### Matching a desired formation energy within a set of crystals of space group Cm

Our question is which of 11 crystals of space group Cm has a formation energy equal to −0.2952 eV/atom, within a tolerance of 0.0600 eV/atom. We answer it by calculating one candidate at a time, with r2SCAN in VASP.

The following table gives the mean nearest-neighbour distance for every candidate. These values were obtained in earlier calculations.

```
candidate     mean nearest-neighbour distance (Å)
In5Ag4AuSn2                                  2.90
Lu2TiNbO7                                    1.95
Ta5NbN3                                      2.15
Al5GaSb2As4                                  2.49
Zn2Cd3Se2S3                                  2.44
ZrTaNb4N6                                    2.23
AlGaIn4As3P3                                 2.48
Mg5PbTe2Se4                                  2.63
Ta3Nb4VN8                                    2.19
PdWSi                                        2.52
SiGe                                         2.38
```

For crystals of space group Cm, earlier results suggest a simple rule: where the mean nearest-neighbour distance is larger, the formation energy is mostly higher as well. We let this rule guide the search.

Our starting candidate is Lu2TiNbO7, whose formation energy is found to be −3.4254 eV/atom. The result falls short of the target. Following the rule of thumb, we move to a larger mean nearest-neighbour distance and calculate In5Ag4AuSn2, whose mean nearest-neighbour distance is 2.90 Å. The result is 0.0109 eV/atom. We are above the target, so we look for a smaller mean nearest-neighbour distance. The choice falls on PdWSi, with 2.52 Å, which gives −0.0563 eV/atom. The result exceeds the target. Following the rule of thumb, we move to a smaller mean nearest-neighbour distance and calculate Zn2Cd3Se2S3, whose mean nearest-neighbour distance is 2.44 Å. The result is −0.8219 eV/atom. A linear estimate from the last two results suggests a mean nearest-neighbour distance of roughly 2.50 Å. Among those left, Al5GaSb2As4 is the nearest, at 2.49 Å. Its result is −0.4664 eV/atom. In summary, the search closes without a result. The results so far and the guiding rule point to a mean nearest-neighbour distance between 2.49 Å and 2.52 Å, but no untried candidate lies in that range. Across five runs, the closest value was −0.4664 eV/atom, obtained for Al5GaSb2As4.